The question: which of 15 films that contain aluminium has an ionisation energy of 6.0 eV, within 0.1 eV? We calculate the ionisation energy with r2SCAN in the unnamed plane-wave code, one candidate at a time.

From earlier calculations we already know the band gap of each candidate:

<table>
<tr><th>candidate</th><th>crystal structure</th><th>film</th><th>band gap (eV)</th></tr>
<tr><td>ZnAlNO(100)</td><td>Pca2_1</td><td>8.2 Å</td><td>2.236</td></tr>
<tr><td>AlGa3As2P2(010)</td><td>Cm</td><td>7.9 Å</td><td>1.452</td></tr>
<tr><td>Al5GaN6(10-10)</td><td>–</td><td>9 Å, Al at the surface</td><td>3.350</td></tr>
<tr><td>Sc4AlN5(100)</td><td>I4/m</td><td>3.5 Å</td><td>1.801</td></tr>
<tr><td>AlGa2N3(100)</td><td>Imm2</td><td>7.9 Å</td><td>2.198</td></tr>
<tr><td>ScAlN2(110)</td><td>P4/mmm</td><td>19.3 Å</td><td>1.419</td></tr>
<tr><td>Mg2AlAgS4(100)</td><td>I-42m</td><td>5.7 Å</td><td>2.032</td></tr>
<tr><td>AlGa2InSb4(11-20)</td><td>R3m</td><td>11.0 Å</td><td>0.811</td></tr>
<tr><td>AlGaAsN(11-20)</td><td>P3m1</td><td>9.0 Å</td><td>0.350</td></tr>
<tr><td>AlBSb2(11-20)</td><td>R3m</td><td>8.1 Å</td><td>0.585</td></tr>
<tr><td>AlIn2SbP2(100)</td><td>Imm2</td><td>10.5 Å</td><td>1.025</td></tr>
<tr><td>Al4GaAsP4(11-20)</td><td>R3m</td><td>5.8 Å</td><td>0.698</td></tr>
<tr><td>AlN(10-10)</td><td>wurtzite</td><td>13.5 Å</td><td>3.233</td></tr>
<tr><td>Y2Sc3AlN6(010)</td><td>C2/m</td><td>9.7 Å</td><td>1.057</td></tr>
<tr><td>AlGa3InP5(11-20)</td><td>R3m</td><td>3.9 Å</td><td>2.277</td></tr>
</table>

For films that contain aluminium, earlier results suggest a simple rule: a larger band gap mostly means a higher ionisation energy. We follow it here. Our first calculation, for AlGa2InSb4(11-20), gives 4.8 eV. The value is too low. Going to a larger band gap, the next candidate is Sc4AlN5(100) at 1.801 eV, giving 4.0 eV. The result for Sc4AlN5(100) moved away from the target, against the rule of thumb, so the band gap is not all that counts. We carry on with the search. Since the result is below the target, we pick Al5GaN6(10-10), with a larger band gap of 3.350 eV. Result: 6.0 eV. So this is the crystal we wanted, and the search ends here.